The film height of LaLuTe6 (single layer) as a function of biaxial strain in its plane: work so far

We want to find the biaxial strain in its plane at which the film height of LaLuTe6 (single layer) comes to 9.00 Å, to within 0.02 Å, using PBEsol calculations in VASP. The available settings are -2.4, -1.2, 0, +1.2 and +2.4 %, and any answer must come from this list.

The first run, at -2.4 %, gives 9.32 Å.
The first run already used the setting at the end of the range, and its value came out too high. Only settings on one side remain, so the next run used 0 %, which gave 9.16 Å.
From a linear estimate through the last two points, the target lies near +2.4 %. We ran the closest available setting, +2.4 %, and obtained 9.00 Å.
This result is inside the tolerance, so the search is complete.